# Which of the crystals that contain bismuth has the wanted minimum direct gap

This search looks among 8 crystals that contain bismuth for a minimum direct gap of 2.344 eV, within 0.090 eV, calculating one candidate at a time with RPBE+D3 in GPAW. All calculations start from structures relaxed with PBE+D3(BJ).

Below, the known mean atomic mass is given for each candidate.

```
candidate	structure	mean atomic mass (u)
BiBrO	P4/nmm	101.63
BiIO	P4/nmm	117.29
BiSbI3Cl3	P3	102.22
BiSbS3	Pnma	85.38
BiClO	P4/nmm	86.81
Bi2Te3	R-3m	160.15
Bi2Sb2Te3Se3	Cm	128.12
BiSbTe3	R3m	142.71
```

Earlier results for crystals that contain bismuth show that those with a higher mean atomic mass mostly have a smaller minimum direct gap, and this guides the choice. First, BiClO is calculated, giving 2.938 eV. Too high. Next comes BiBrO, whose mean atomic mass is higher at 101.63 u, and it gives 2.344 eV. This matches the target of 2.344 eV within the tolerance, and after two runs the crystal sought has been found.